### Search among crystals of space group P3m1 for a target heat capacity at 300 K

This page records a search among 11 crystals of space group P3m1 for a heat capacity at 300 K of 23.46 J/(K·mol of atoms), within 0.20 J/(K·mol of atoms). Each candidate is calculated in turn with PET-OMAD-S in UPET 0.3.1. From earlier calculations, the following values of mean nearest-neighbour distance are available for the candidates:

```
candidate	mean nearest-neighbour distance (Å)
AlGa2N3	1.92
MgZn2Te3	2.66
MgCd2S3	2.48
CaGaGeH	2.08
Al2PN	2.03
GaB2P3	2.02
SrGaSnH	2.18
ScCuS2	2.32
ZnCd2Te2Se	2.65
Ga3SbP2	2.39
Si5C	2.12
```

Earlier results for crystals of space group P3m1 show that those with a larger mean nearest-neighbour distance mostly have a higher heat capacity at 300 K. This was used to guide the choice of candidates. The first candidate is CaGaGeH, for which 20.27 J/(K·mol of atoms) is obtained. The value lies below the target, and a candidate with a larger mean nearest-neighbour distance is taken: Ga3SbP2 (2.39 Å), which gives 22.75 J/(K·mol of atoms). Fitting a straight line to the last two results gives a mean nearest-neighbour distance of about 2.48 Å. So MgCd2S3 is next, at 2.48 Å. Its result is 22.85 J/(K·mol of atoms). Since the value is too low, a larger mean nearest-neighbour distance is looked for. ZnCd2Te2Se (2.65 Å) is chosen and gives 24.33 J/(K·mol of atoms). Search outcome: no match. According to the guiding rule and the values computed so far, the wanted crystal should have a mean nearest-neighbour distance in the range 2.48 Å to 2.65 Å. No candidate left untested falls within this range. The closest value, 22.85 J/(K·mol of atoms), was given by MgCd2S3.